Using PBEsol in VASP, we look for the share of Ti replaced by Ge at which TiO2 (Fd-3m) reaches an electronic permittivity of 3.24, allowing 0.04 either way. The available settings are 0, 25, 50, 75 and 100 %, and no others can be run.

Starting at 25 %, we get 2.93. The value is too low, but one run does not show the direction. We try 75 % next and get 2.52. Wrong direction. We go to the other side instead, at 0 %, and get 3.23. This falls inside the tolerance, so the search is finished.